**Matching a set effective electron mass within crystals of four elements**

This entry identifies which of 11 crystals of four elements has an effective electron mass of 0.493 mₑ, within 0.020 mₑ. It calculates the effective electron mass for one candidate at a time with r2SCAN+rVV10 in VASP. A separate method, LDA, supplies the relaxed crystal structures used here.

Each candidate already has a calculated band gap from earlier work, listed here:

```
candidate	structure	band gap (eV)
ScAl2GaO6	R3	5.443
NaLiTa2O6	R3	5.078
BaSrZr2O6	P4/mmm	3.890
Sc2AlInN4	Pmm2	1.624
Hf2SiSnO8	I-4m2	4.265
NaLiTa2O6	Cmmm	2.864
YSc3InN5	Cm	1.086
B3SbAsP	Imm2	0.607
RbNaPb2I6	P4/mmm	1.363
Ga2Cd3SnO8	Cm	1.057
AlGa2InSb4	Ima2	0.451
```

The search relies on a trend from earlier results for crystals of four elements: where the band gap is larger, the effective electron mass is mostly larger as well. Starting with Hf2SiSnO8, the search obtains 0.584 mₑ. Too high. A candidate with a smaller band gap follows, namely BaSrZr2O6 at 3.890 eV, and yields 0.491 mₑ. The crystal therefore fits the target, which ends the search.